### Tuning the electron affinity of CdCu2GeSe4 (I-42m) by thickness of a film with (100) faces

The question was at which thickness of a film with (100) faces the electron affinity of CdCu2GeSe4 (I-42m) reaches 4.76 eV, within 0.03 eV. We answered it with PBEsol calculations in VASP 6.6.1. Runs were only possible at 5.7, 8.6, 11.5 and 14.3 Å.

A first run was made at 5.7 Å and gave 4.46 eV.

After the first run at the end of the range gave too low a value, the only settings left were on one side of it. We ran 8.6 Å next. The result was 4.76 eV.

The value was within the tolerance, so we stopped after two runs.